**Screening crystals of space group P3m1 for a target maximum zone-centre phonon frequency without LO shift**

The question was which of 11 crystals of space group P3m1 had a maximum zone-centre phonon frequency without LO shift of 426.48 cm⁻¹, within 20.00 cm⁻¹. The maximum zone-centre phonon frequency without LO shift was calculated for one candidate at a time with PBEsol in the unnamed plane-wave code. The following table lists the bulk modulus of every candidate, as obtained in earlier calculations.

| candidate | bulk modulus (GPa) |
|---|---|
| TiTa3Al2C2 | 191.42 |
| NbWC | 282.07 |
| ZrAl2W3C2 | 198.42 |
| In3NiCu | 96.83 |
| In6As5P | 57.27 |
| SnPbC2 | 114.94 |
| CuAgCl2 | 45.83 |
| AlB5As2P4 | 131.51 |
| Al2Ga4As3P3 | 77.12 |
| HfWSi | 165.33 |
| Ta3NbN2 | 276.03 |

The choice of candidates followed earlier results for crystals of space group P3m1, in which a higher bulk modulus mostly came with a higher maximum zone-centre phonon frequency without LO shift.

1. NbWC was calculated first. Its maximum zone-centre phonon frequency without LO shift was 668.15 cm⁻¹.
2. The value lay above the target, so TiTa3Al2C2, with a lower bulk modulus (191.42 GPa), followed. It gave 686.66 cm⁻¹.
3. Contrary to the rule of thumb, TiTa3Al2C2 gave a value further from the target. The bulk modulus alone did not decide the outcome. Since the value exceeded the target, the next candidate was Al2Ga4As3P3, with a lower bulk modulus of 77.12 GPa. Its result was 436.00 cm⁻¹.

As this crystal met the target of 426.48 cm⁻¹, it was taken as the result of the search.